**Dependence of the volume per atom of Ti4ZnSnN2 (P-6m2) on biaxial strain in the (0001) plane**

Calculations with PET-OMAD-S in UPET 0.3.1 are used to locate the biaxial strain in the (0001) plane at which the volume per atom of Ti4ZnSnN2 (P-6m2) equals 13.405 Å³ to within 0.020 Å³. Runs are available only at -1, -0.5, 0, +0.5 and +1 %.

A first calculation at 0 % yields 13.326 Å³. The last result is too low. Given that stretching a crystal usually gives it more volume, the search continues with +0.5 %. The result there is 13.410 Å³. This meets the target of 13.405 Å³ within the allowed deviation. No further runs are needed.